# Tuning the mean nearest-neighbour distance of ScTaO4 (P2_1) by biaxial strain in the (100) plane

The mean nearest-neighbour distance of ScTaO4 (P2_1) is to reach 2.0253 Å, within 0.0004 Å, by a suitable choice of biaxial strain in the (100) plane. Calculations with PBEsol in GPAW 26.7.0 find it. The available settings are limited to 0, +1.5, +3 and +4.5 %.

A first run at 0 % yields 2.0135 Å. Because stretching a crystal usually moves its atoms apart, a result that is too low calls for +1.5 % next. It gives 2.0200 Å. A straight line through the last two runs reaches the target at about +2.7 %. The nearest available setting is +3 %, which gives 2.0251 Å. Answer: +3 %, which gives 2.0251 Å. Three runs were needed in all.